The search here runs through 8 crystals of space group R-3 that contain sulfur, looking for a lattice parameter a of 6.33 Å within 0.02 Å. Each candidate is calculated in turn with PET-OMat-S+D3(BJ), using UPET 0.3.1.

For every candidate, the mean atomic mass is known in advance, as follows.

| candidate | mean atomic mass (u) |
|---|---|
| ZrHf2S6 | 71.2 |
| ScInB2S6 | 37.4 |
| ZnSnS3 | 56.1 |
| HgSnS3 | 83.1 |
| CdSnS3 | 65.5 |
| YScB2S6 | 34.8 |
| LaScB2S6 | 39.8 |
| LuScB2S6 | 43.4 |

A useful pattern holds for crystals of space group R-3 that contain sulfur in earlier results: a higher mean atomic mass mostly comes with a larger lattice parameter a. A calculation for ScInB2S6 opens the search and yields 5.96 Å. To bring the value up, a crystal with a higher mean atomic mass is chosen: CdSnS3, at 65.5 u. It gives 6.58 Å. Joining the last two results with a straight line points to a mean atomic mass of roughly 54.2 u. That makes ZnSnS3, with 56.1 u, the next choice. It returns 6.38 Å. Too high, then. Next is LuScB2S6, whose mean atomic mass of 43.4 u is lower, and it yields 5.99 Å. In the end, no crystal turned up. Between 43.4 u and 56.1 u is where the mean atomic mass of the sought crystal ought to fall, according to both the rule behind the search and the values obtained so far, but every candidate not yet tried lies outside that band. The best near miss was ZnSnS3, at 6.38 Å.